## Selecting from crystals that contain gallium by longitudinal speed of sound

Which of 10 crystals that contain gallium has a longitudinal speed of sound of 3.836 km/s, within 0.090 km/s? We calculate the longitudinal speed of sound candidate by candidate with PBEsol in GPAW. For each candidate we already know the mean atomic mass, given below:

```
candidate              mean atomic mass (u)
GaTe (rock salt)                         99
GaB2SbAs2 (I-4m2)                        60
AlGa2Sb2As (P3m1)                        81
GaTlSe2 (I4/mcm)                        108
KGaIn2 (F-43m)                           85
GaPt3 (Cu3Au type)                      164
LiGaGe (half-Heusler)                    50
BaGa2 (P6/mmm)                           92
Sr3Ga3Si2GeH3 (R3)                       50
Ga5InAs6 (P3m1)                          76
```

Among crystals that contain gallium, a higher mean atomic mass has mostly gone together with a lower longitudinal speed of sound in earlier results, and the search makes use of this. For GaB2SbAs2, the first candidate, we obtain a longitudinal speed of sound of 5.902 km/s. Too high. Next comes GaTlSe2, with a higher mean atomic mass of 108 u. We obtain 2.792 km/s. From a linear estimate through the last two points, the target lies at a mean atomic mass of about 92 u. BaGa2, at 92 u, comes closest and returns 3.780 km/s. That is within the tolerance, so the search has found its crystal.